### Searching among crystals of space group P-4m2 for a chosen minimum direct gap

The question is which of 12 crystals of space group P-4m2 has a minimum direct gap within 0.090 eV of 1.753 eV. Calculations with HSE06 in the unnamed plane-wave code are made for one candidate after another. The geometries used here come from an earlier relaxation with PBE.

For all candidates, the mean atomic mass is known in advance. It is listed in the following table.

```
candidate    mean atomic mass (u)
Al2GaBiSb4                  102.5
Al2AsP                       40.0
Zr2HfTiSe8                   86.7
GaAlAs2                      61.6
GeSn3O8                      46.4
ZnHgTeS                     106.4
SiGe3                        61.5
Rb2Cd2I3Cl3                  88.3
YNbS2O2                      46.3
K2Cd2I3Cl3                   79.0
Cs2Cd2I3Cl3                  97.8
Hf3TiO8                      59.3
```

Within crystals of space group P-4m2, earlier results show a trend. Those whose mean atomic mass is higher mostly have a minimum direct gap that is smaller. This trend guides which candidate is taken next.

The search starts with Hf3TiO8, which gives 3.792 eV.

Since the result is too high, ZnHgTeS is chosen next for its higher mean atomic mass of 106.4 u. It yields 0.647 eV.

A straight line through the last two points indicates a mean atomic mass of about 89.8 u, and Rb2Cd2I3Cl3, whose mean atomic mass of 88.3 u is the nearest among the rest, returns 1.899 eV.

The result is above the target. The next candidate, Cs2Cd2I3Cl3, has a higher mean atomic mass of 97.8 u and gives 1.780 eV.

This crystal is therefore the one that was sought.